**Exercise: screening crystals of three elements by effective electron mass**

Among 9 crystals of three elements, one with an effective electron mass of 0.20 mₑ, within 0.02 mₑ, is to be found. Candidates are calculated one by one with PBEsol in ABINIT. We start from known values. The band gap of each candidate has been calculated before, and the table shows the results.

```
candidate         band gap (eV)
Ga5As2P3 (R3m)            1.024
Na3Li5O4 (P-43m)          3.418
InCuO2 (R-3m)             0.369
Zr2HfO6 (Immm)            3.391
Cs6Br4O (R-3c)            2.011
ZrSiC2 (R3m)              0.938
SiSn3O8 (P2)              1.568
Cd2TeSe (Pmn2_1)          0.313
GeSnO4 (P-42_1m)          0.931
```

We can be guided by a trend seen before in crystals of three elements: those with a larger band gap mostly have a larger effective electron mass.

The first candidate is Ga5As2P3, and its effective electron mass comes out as 0.11 mₑ. Too low. We therefore choose SiSn3O8, whose band gap is larger (1.568 eV), and find 0.21 mₑ. This is within the tolerance: SiSn3O8 gives 0.21 mₑ, and we stop after two runs.